A value of the pressure is looked for at which the lattice parameter a of Hf3TiO8 (Pmmm) lies within 0.0009 Å of 3.5158 Å. The calculations are done in VASP with PBEsol. It should be kept in mind that runs are possible at 0, 1.5, 3 and 4.5 GPa and at no other settings.

The first run is made at 4.5 GPa, and a value of 3.5039 Å is obtained. So far the result is too low. It is known that pressure usually shortens the lattice parameters. Accordingly, 1.5 GPa is tried next, and 3.5163 Å is obtained. The difference from the target, 3.5158 Å, is now within the tolerance, so the search can be ended.